**Tuning the strain normal to the plane of ScRu (CsCl type) by biaxial strain in the (001) plane**

This memo records a search for the biaxial strain in the (001) plane at which ScRu (CsCl type) reaches a strain normal to the plane of 1.002 %, give or take 0.200 %. All runs use CHGNet 0.3.0 in the chgnet package. My runs are limited to -1.5, -0.75, +0.75 and +1.5 %.

At +0.75 % the result is -1.000 %. Status: the value is too low. From physics, a crystal that is stretched in a plane usually gets thinner across it. I therefore ran -0.75 % next, which returned 1.107 %. That meets the target within tolerance. I ended the search after two runs.